Aim: find the biaxial strain in the (001) plane at which the density of ScAlO3 (Pnma) reaches 4.165 g/cm³, within 0.010 g/cm³. Calculations with rigid-ion Morse in LAMMPS 22 Jul 2025 answer this. The available settings are -2.4, -1.2, 0, +1.2 and +2.4 %. No other setting can be run.

The search starts at 0 %. The result is 4.196 g/cm³.

Result so far: too high. From physics, stretching a crystal usually lowers its density. The search therefore continues with +1.2 %, which gives 4.130 g/cm³.

The target 4.165 g/cm³ falls between two neighbouring settings, 0 % and +1.2 %. Neither result is within the tolerance. The search stops here. The nearest result comes from 0 % and is 4.196 g/cm³. Interpolating linearly, the target would be reached at about +0.6 %.